## Search among crystals of space group R3m for a given shear modulus

The task is to find which of 11 crystals of space group R3m has a shear modulus of 54.8 GPa, within 4.0 GPa. The shear modulus is calculated for one candidate at a time with MACE-MPA-0 in MACE 0.3.16.

From previous calculations, the following values of the mean nearest-neighbour distance are known for the candidates.

```
candidate,mean nearest-neighbour distance (Å)
HfWCN,2.20
InTlP2,2.59
In7As6P,2.66
YTaNi2Sn2,2.56
Rb4ZnAsP,2.97
Nb2Si3C5,1.96
ZnSiN2,1.79
HfTiAl4C5,2.06
Al2In3BiAs4,2.60
Al2Ga3As4N,2.33
ZrVC2,1.97
```

For crystals of space group R3m, previous results indicate that the shear modulus is mostly lower when the mean nearest-neighbour distance is larger. This is used to order the candidates.

The search began with Al2Ga3As4N. Its shear modulus came out as 21.5 GPa. The result falls short of the target. The next candidate is therefore ZrVC2, whose mean nearest-neighbour distance is smaller at 1.97 Å. Its result was 51.7 GPa. The result matches the target of 54.8 GPa, so this is the crystal that was looked for. The search took two runs.